**Finding the strain along [110] under uniaxial stress at which LiLaBi2 (P4/nmm) reaches a given uniaxial stress**

The target is a uniaxial stress of 0.43 GPa for LiLaBi2 (P4/nmm), within 0.09 GPa, and the setting to find is the strain along [110] under uniaxial stress. The runs used PBEsol in GPAW. The setup allows runs at -1.5, -0.75, +0.75 and +1.5 % and at no other settings.

I started at +1.5 %, which gives 0.88 GPa.

The value so far is too high. Since more stretching needs more tensile stress, the next run was +0.75 %, which gave 0.39 GPa.

The result is within the tolerance. The search is finished after two runs.